**Searching among films with (11-20) faces for a target surface energy**

This part of the report searches 13 films with (11-20) faces for one with a surface energy of 1.38 J/m², within 0.04 J/m², and the surface energy of each candidate is calculated in turn with PBEsol in VASP. The table below gives the mean nearest-neighbour distance for each candidate, taken from earlier calculations.

```
candidate          crystal structure    film  mean nearest-neighbour distance (Å)
In2SbAs(11-20)                   R3m   4.4 Å                                 2.65
Mg3HgTe2S2(11-20)               P3m1  10.8 Å                                 2.52
InCuO2(11-20)               P6_3/mmc   5.0 Å                                 1.88
AlGaInSb3(11-20)                P3m1   8.9 Å                                 2.68
CdSnBiSb(11-20)                  R3m   7.0 Å                                 2.82
HfB2(11-20)                   P6/mmm   4.7 Å                                 1.99
LiPd(11-20)                  WC type   9.6 Å                                 2.58
B5SbAs4(11-20)                   R3m   3.4 Å                                 2.00
NaSbTe2(11-20)                  R-3m  10.9 Å                                 3.00
AlAuO2(11-20)                   R-3m   8.7 Å                                 1.90
BaTiNi2Sb2(11-20)                R3m   6.4 Å                                 2.51
Y2CoAgBi2(11-20)                 R3m   9.3 Å                                 2.70
MgGaInO4(11-20)                  R3m   8.4 Å                                 1.96
```

Since earlier results for films with (11-20) faces show that a larger mean nearest-neighbour distance generally comes with a lower surface energy, this was used as a guide in the search.

The search begins with MgGaInO4(11-20), for which the calculation gives 1.24 J/m². Because the last result is too low, AlAuO2(11-20) was taken next, as its mean nearest-neighbour distance of 1.90 Å is smaller, and the calculation gives 1.40 J/m². This meets the target of 1.38 J/m² within the tolerance, so the search ends with this crystal after two runs.